# Thickness of a film with (110) faces as a means to set the surface energy of BN (zinc blende)

The target is a surface energy of 2.783 J/m² ± 0.001 J/m² for BN (zinc blende). The required thickness of a film with (110) faces is found from PBE runs in GPAW 26.7.0. Calculations are available only at 3.8, 6.4, 9 and 11.5 Å.

The first run, at 3.8 Å, gives 3.025 J/m². The first run, at an extreme setting, gave a value too high, so only settings on one side remain. 9 Å is next and gives 2.784 J/m². This meets the target of 2.783 J/m² within tolerance, ending the search after two runs.